We want to find, among 10 crystals of three elements, one with a band gap of 2.1 eV, give or take 0.2 eV. I calculate the band gap with GLLB-SC in GPAW for one candidate after the other. The relaxation of the structures was done separately, with PBE, before these calculations.

The mean atomic mass of each candidate is already known and is listed below.

```
candidate     structure  mean atomic mass (u)
TaFeSb     half-Heusler                119.52
ZrSiO4             R-3m                 30.55
SiGe5N8              Pm                 35.95
Cd5PbSe6           P3m1                103.59
ZrTiO4               Pc                 33.85
Mg4Se3S           Pm-3m                 45.77
MgSiN2            I-42d                 20.10
Pb4TeS3            C2/m                131.57
ScTlS2         P6_3/mmc                 78.36
SnSiO4             R-3m                 35.13
```

In earlier results for crystals of three elements, the ones with a higher mean atomic mass were mostly the ones whose band gap was smaller, and that guided the order of the search.

The first candidate was Mg4Se3S, with a band gap of 4.1 eV.

The value is too high, so the next choice was Cd5PbSe6, whose mean atomic mass is higher at 103.59 u. It came out at 1.7 eV.

The value is too low, so the next choice was ScTlS2, whose mean atomic mass is lower at 78.36 u. It came out at 2.0 eV.

That matches the target of 2.1 eV within the tolerance, so this is the crystal I was looking for. It took three runs to find it.